Al2AsP (P-4m2): the strain along [110] under uniaxial stress is sought at which the volume per atom equals 21.561 Å³ within 0.009 Å³. Runs use GFN1-xTB in tblite. The available settings are limited to -1, 0, +1 and +2 %.

Starting at 0 %, the calculation gives 21.500 Å³.

The last result was too low. Given that stretching a crystal usually gives it more volume, +1 % is chosen next. It yields 21.560 Å³.

The target was 21.561 Å³. This result is within tolerance, and the search stops here.